### Search over biaxial strain in the (001) plane for a specified density of ReO3 (ReO3 type)

At what biaxial strain in the (001) plane does ReO3 (ReO3 type) have a density of 7.711 g/cm³, within 0.030 g/cm³? This is determined by calculation, using PBEsol in the unnamed code. The settings that can be calculated are -2.4, -1.2, 0, +1.2 and +2.4 %. Values in between cannot be run.

Starting at +1.2 %, the value obtained is 7.234 g/cm³. Because stretching a crystal usually lowers its density, a value that is too low points towards -1.2 %. That setting is run next and yields 7.559 g/cm³. A straight line through the last two runs suggests -2.3 %. The nearest setting that can be used is -2.4 %, giving 7.729 g/cm³. That is within tolerance. The required setting is -2.4 %, giving 7.729 g/cm³ against a target of 7.711 g/cm³, found in three runs.